For O (C2/m), we need the pressure at which its band gap comes to 0.81 eV within 0.02 eV. We find it with r2SCAN+D3(BJ) runs in VASP 6.6.1. The available settings are 0, 1.5, 3, 4.5 and 6 GPa, and runs are limited to these.

At 0 GPa, the first result is 1.23 eV. Starting from an extreme setting left just one direction open once the first value proved too high. Next in line is 1.5 GPa, which yields 1.10 eV. The linear estimate from the last two runs is about 4.8 GPa. At 4.5 GPa, the nearest setting available, the result is 0.90 eV. Drawing a straight line through the last two points puts the target near 5.8 GPa. We run the closest available setting, 6 GPa, and get 0.81 eV. This lies within the tolerance of the target, so the search ends after four runs.